# Adjustment of pressure to set the volume per atom of MgGeAs2 (I-42d)

At which pressure does the volume per atom of MgGeAs2 (I-42d) come to 22.56 Å³, within 0.08 Å³? Runs with LDA in VASP 6.6.1 were made to find out. The set of settings was fixed in advance at 0, 1.5, 3 and 4.5 GPa, so runs could be made at these values only.

The search began at 0 GPa, which gave 24.06 Å³. With the value so far too high, the search moved to the side indicated by the physics, because pressure lowers the volume per atom. The run at 1.5 GPa gave 23.50 Å³. The last two runs, joined by a straight line, met the target near 4.0 GPa. The next run used 4.5 GPa, as near as was available, and gave 22.54 Å³. This was within the tolerance, and the search ended after three runs.